## Finding the share of In replaced by Ta that gives In (bcc) the wanted mean nearest-neighbour distance

At which share of In replaced by Ta does In (bcc) have a mean nearest-neighbour distance of 3.22 Å? We accept a deviation of 0.02 Å. The calculations use PBEsol in VASP. You can run the calculation at 0, 37.5, 50, 87.5 and 100 %, but at no other setting.

The search starts at 100 %, with a result of 2.84 Å. The first run used the setting at one end of the range, and its value is too low. Only settings on one side are left. The next run uses 50 %. It gives 2.91 Å.

The step helped, but not enough. The next run is further on, at 0 %. It gives 3.22 Å. This is within the tolerance, so the search ends.